# Determination of the strain along the line at right angles to a shortest lattice vector under uniaxial stress that gives ZnSnSeS (single layer) a prescribed band gap

For ZnSnSeS (single layer), the strain along the line at right angles to a shortest lattice vector under uniaxial stress is sought at which the band gap equals 0.145 eV, within 0.003 eV. Calculations with PBEsol, carried out in GPAW 26.7.0, provide the answer. It should be understood that results can be obtained solely at -2, -1, 0, +1 and +2 %.

The search begins at 0 %, where the value obtained is 0.172 eV.

Being too high, this value calls for a second run, since the direction of change cannot be inferred from one result. At +2 % the value is 0.227 eV.

A linear estimate from the last two results places the target near −1.0 %. The run is therefore made at −1 %, the closest setting available, and yields 0.155 eV.

The direction was right, the distance too small. A run at −2 %, beyond the last setting, gives 0.147 eV.

The result is thus close enough to the target, and the search is complete after four runs.